The question addressed is which of 9 films that contain zinc has a minimum direct gap of 2.556 eV, within 0.080 eV. The minimum direct gap is calculated one candidate at a time with HSE06 in the unnamed plane-wave code.

The mean nearest-neighbour distance of each candidate, as known from earlier calculations, is listed in the following table.

```
candidate          crystal structure    film  mean nearest-neighbour distance (Å)
HgZnTe2(110)                   I-42d   6.7 Å                                 2.65
Zn2Cd2SeS3(11-20)                R3m   6.0 Å                                 2.38
ZnAlNO(100)                   Pca2_1  13.7 Å                                 1.84
ZnGaAgSe3(010)                    Cm   6.0 Å                                 2.42
Mg2Zn2HgSe5(100)               I-4m2   6.2 Å                                 2.49
TiZnO3(10-11)                    R-3   4.2 Å                                 1.87
Sr2ZnAsP(110)                 Cmc2_1  12.2 Å                                 2.64
ZnHgSe2(100)                  Pna2_1  14.3 Å                                 2.48
Mg2ZnCd2S5(100)                 Imm2   4.0 Å                                 2.35
```

For films that contain zinc, it is known from earlier results that a larger mean nearest-neighbour distance mostly goes with a smaller minimum direct gap. Candidates are chosen with this in mind. A first calculation was made for Mg2Zn2HgSe5(100), giving 2.266 eV. The value is too low. The search moves to a smaller mean nearest-neighbour distance. For ZnGaAgSe3(010), with 2.42 Å, the result is 2.520 eV. The result matches the target, 2.556 eV, and this crystal is accepted. The search is completed after two runs.